### Matching a required substitution energy within a set of point defects in crystals that contain tantalum

The aim is to identify, among 13 point defects in crystals that contain tantalum, a crystal whose substitution energy is 5.767 eV to within 0.300 eV. Candidates are calculated one after another with MACE-MPA-0 using MACE.

Earlier calculations give the following values of change in volume per atom for the candidates.

| candidate | crystal structure | defect | change in volume (%) |
|---|---|---|---|
| Ta2VC3 | Immm | Ti-doped, cell of 30 atoms | -0.796 |
| Ta2O5 | Cmmm | As-doped, cell of 28 atoms | 4.922 |
| TaNbC | P3m1 | Hf-doped, cell of 27 atoms | 0.849 |
| Ta5W4Mo | P4/mmm | Mn-doped, cell of 40 atoms | -0.876 |
| TaSi3C4 | P3m1 | Sc-doped, cell of 32 atoms | 1.104 |
| Ba2TaBiO6 | R-3 | Sb-doped, cell of 40 atoms | 0.331 |
| TaC | rock salt | Sn-doped, cell of 32 atoms | 1.398 |
| TaNbC2 | R-3m | O-doped, cell of 28 atoms | 0.666 |
| TaNbN2 | Pmm2 | Se-doped, cell of 24 atoms | 5.240 |
| TaCo2 | cubic Laves | Ru-doped, cell of 24 atoms | 1.340 |
| TiTaSi2 | Immm | Zr-doped, cell of 32 atoms | 1.347 |
| Ti3TaSi4 | Pmmm | W-doped, cell of 32 atoms | -0.315 |
| Ta3Sn | Pm-3n | Ti-doped, cell of 32 atoms | -0.119 |

In earlier results for point defects in crystals that contain tantalum, the substitution energy was mostly higher when the change in volume per atom was larger. This tendency is used to select among the candidates.

For Ru-doped TaCo2, the first crystal calculated, the substitution energy is 0.100 eV.

Too low, so the search moves to a larger change in volume per atom. As-doped Ta2O5, with 4.922 %, gives 6.879 eV.

As the result exceeds the target, the next candidate should have a smaller change in volume per atom. Sn-doped TaC, with 1.398 %, yields 5.641 eV.

This value lies within the tolerance, which identifies the crystal sought. The search stops after three runs.